### Picking a crystal by its density: a look at crystals that contain tin

Here the goal is a density of 7.2 g/cm³, to within 0.2 g/cm³, and the candidates are 14 crystals that contain tin. Using r2SCAN in the unnamed plane-wave code, we calculate them one at a time.

The mean atomic mass of every candidate is already known:

| candidate | mean atomic mass (u) |
|---|---|
| NaLiSn4As4 (P2/m) | 80.4 |
| SiSn3O8 (P2/m) | 42.7 |
| Ti12In2SiSn (P-6m2) | 59.4 |
| LaNi2SiSn (I4mm) | 80.6 |
| Ni3Cu3Sn2 (Pm) | 75.5 |
| Si8Ge2SnC (P1) | 41.7 |
| Sn3Pb3Te5S (Pmmm) | 137.3 |
| GeSn2Te4 (C2/m) | 117.2 |
| Cu2Sn (I4/mmm) | 81.9 |
| AuSn2 (fluorite) | 144.8 |
| Al4SnPbO8 (Pm) | 40.1 |
| Si2GeSnC2 (P3m1) | 45.3 |
| SiGe2Sn (Pm) | 73.0 |
| Ag2SnTe3 (Cmc2_1) | 119.5 |

Earlier results for crystals that contain tin offer a useful guide: those with a higher mean atomic mass mostly have a higher density as well.

The first candidate is Si2GeSnC2, with a density of 4.8 g/cm³.

The result is below the target, so we turn to a crystal with a higher mean atomic mass, namely Cu2Sn (81.9 u), which gives 8.8 g/cm³.

A linear estimate from the last two results points to a mean atomic mass near 67.3 u. Of those still untested, SiGe2Sn is closest at 73.0 u, and it comes out at 4.9 g/cm³.

Drawing a straight line through the last two points suggests a mean atomic mass of roughly 78.2 u. The nearest remaining candidate is NaLiSn4As4 (80.4 u), which gives 5.3 g/cm³.

Since the value falls short, we look for a higher mean atomic mass and choose LaNi2SiSn, with 80.6 u. Its result is 7.2 g/cm³.

This crystal fits the target of 7.2 g/cm³, and the search ends here.